Which pressure gives BN (zinc blende) a lattice parameter a of 3.612 Å, to within 0.001 Å? We find out by calculating with revPBE in Quantum ESPRESSO. The runs are limited to 0, 1.5, 3 and 6 GPa, and nothing in between.

We start at 1.5 GPa and get 3.626 Å. Right now we are too high. Here the physics helps: pressure usually shortens the lattice parameters. That points us to 6 GPa, which gives 3.612 Å. We are within the tolerance now, so we can stop. In total it takes two runs.